The aim is to find, among 9 crystals with the cubic Laves structure that contain aluminium, one with a maximum zone-centre phonon frequency without LO shift of 432.5 cm⁻¹, within 7.0 cm⁻¹. Candidates are calculated one by one with PBEsol in VASP 6.6.1.

From earlier calculations, the volume per atom values are as follows.

| candidate | volume per atom (Å³) |
|---|---|
| ZrAl2 | 17.35 |
| LaAl2 | 21.82 |
| LuAl2 | 18.86 |
| ScAl2 | 17.79 |
| YAl2 | 19.83 |
| SrAl2 | 23.00 |
| CaAl2 | 20.93 |
| MgAl2 | 18.51 |
| BaAl2 | 24.64 |

Trend from earlier results, limited to crystals with the cubic Laves structure that contain aluminium: larger volume per atom, mostly lower maximum zone-centre phonon frequency without LO shift. Candidates are picked accordingly.

The first candidate is ZrAl2, with a calculated maximum zone-centre phonon frequency without LO shift of 482.4 cm⁻¹.

The value is above the target, so LuAl2 comes next. Its volume per atom, 18.86 Å³, is larger, and its result is 431.5 cm⁻¹.

This is the crystal that was looked for, after two runs.